Biaxial strain in the (0001) plane required for a target density in B2PN (R3m)

For B2PN (R3m), the biaxial strain in the (0001) plane that gives a density of 3.184 g/cm³ within 0.010 g/cm³ is determined with GFN1-xTB, using tblite. Calculations can be carried out at -2, -1, 0, +1 and +2 % and at no other settings.

The first run, at +1 %, gives 3.030 g/cm³. The value obtained so far is too low. Since stretching a crystal usually lowers its density, −1 % was run next, and 3.134 g/cm³ was obtained. A straight-line estimate through the last two points gives about −2.0 %. The nearest available setting is −2 %, and it yields 3.187 g/cm³. With this, 3.184 g/cm³ is reached within the tolerance, and no further setting is tried.

The runs are summarized in the following table in order of execution.

| strain (%) | density (g/cm³) |
|---|---|
| 1 | 3.030 |
| −1 | 3.134 |
| −2 | 3.187 |